Which pressure brings the mean nearest-neighbour distance of NbWO5 (I4mm) to 1.8668 Å, within 0.0010 Å? The answer is sought with PBEsol in VASP 6.6.1. Calculations are available only at the following settings: 0, 1.5, 3, 4.5 and 6 GPa.

We start at 0 GPa and obtain 1.8731 Å. The value so far is too high. Since pressure usually brings the atoms closer together, the next run moves to 3 GPa, which gives 1.8620 Å.

Drawing a straight line through the last two results puts the target near 1.7 GPa. At the nearest setting, 1.5 GPa, the result is 1.8674 Å. This lies within the tolerance of the target, so the search ends after three runs.